# Screening crystals that contain iron by net spin moment per atom

This search looked for a net spin moment per atom of 1.805 μB, within 0.060 μB, among 10 crystals that contain iron. The net spin moment per atom was computed candidate by candidate with r2SCAN in VASP 6.6.1. The mean nearest-neighbour distance of each candidate was known from earlier calculations and is listed below.

```json
[
  {"candidate": "Fe4Ni4Ir (I4/mmm)", "mean nearest-neighbour distance (Å)": 2.4855},
  {"candidate": "FeSbO3 (R3m)", "mean nearest-neighbour distance (Å)": 1.9397},
  {"candidate": "BaZrFe2O6 (P4/mmm)", "mean nearest-neighbour distance (Å)": 2.0512},
  {"candidate": "Fe2Ni (CdI2 type)", "mean nearest-neighbour distance (Å)": 2.5049},
  {"candidate": "Fe6Co5Ni (Cmmm)", "mean nearest-neighbour distance (Å)": 2.4469},
  {"candidate": "SrHfFe2O6 (R32)", "mean nearest-neighbour distance (Å)": 2.0085},
  {"candidate": "Fe2Sb (P4/nmm)", "mean nearest-neighbour distance (Å)": 2.5498},
  {"candidate": "Fe2TeS6 (P4_2/mnm)", "mean nearest-neighbour distance (Å)": 2.2780},
  {"candidate": "Fe3C (Pnma)", "mean nearest-neighbour distance (Å)": 2.0203},
  {"candidate": "Fe3Sn (Cu3Au type)", "mean nearest-neighbour distance (Å)": 2.7050}
]
```

Among crystals that contain iron, a larger mean nearest-neighbour distance had mostly gone with a larger net spin moment per atom in earlier results. The search used this as a guide, within crystals that contain iron only.

The first candidate was Fe3Sn, with a calculated net spin moment per atom of 1.979 μB. The result lay above the target. The next candidate, Fe2Sb, had a smaller mean nearest-neighbour distance (2.5498 Å) and gave 1.789 μB. This was the crystal sought, and the search for 1.805 μB ended after two runs.